For 14 sheets that contain bismuth, the ionisation energy is not yet known. The crystal that reaches 6.36 eV, within 0.05 eV, is located by calculating the candidates successively with r2SCAN+rVV10 in VASP.

Previous calculations have established the mean nearest-neighbour distance of all candidates. The values are collected in the table that follows.

| candidate | form | mean nearest-neighbour distance (Å) |
|---|---|---|
| Bi2S3 | 2 layers | 2.7756 |
| BiSbTe2S | single layer | 2.9718 |
| GeBiSbTe4 | single layer | 2.9830 |
| Ge2Bi2Se5 | single layer | 2.8245 |
| Bi2Te3 | turned 180°, Te over a deeper Te | 3.0993 |
| BiSbTeSe2 | single layer | 2.8991 |
| Bi2Sb2Te4SeS | single layer | 2.9625 |
| AgBiP2Se6 | 2 layers | 2.3270 |
| NbSn2BiO6 | single layer | 2.0650 |
| GeBi2Te4 | single layer | 3.0147 |
| Bi2BrClO2 | single layer | 2.5842 |
| BiSbTe2Se | single layer | 3.0125 |
| SnBiSbTe4 | 2 layers | 3.0550 |
| Bi2Se2S | 2 layers | 2.8715 |

The choice follows a trend seen in earlier results for sheets that contain bismuth, in which a larger mean nearest-neighbour distance mostly goes with a lower ionisation energy. Starting with Bi2Se2S, one obtains an ionisation energy of 5.93 eV. Being too low, this result points to a crystal with a smaller mean nearest-neighbour distance. The choice falls on Bi2BrClO2 (2.5842 Å), which yields 7.59 eV. A straight line through the preceding two results points to a mean nearest-neighbour distance of about 2.7971 Å. The candidate nearest this value is Bi2S3 (2.7756 Å), for which 6.39 eV is obtained. Since this result is within the tolerance, the crystal in question is the one looked for.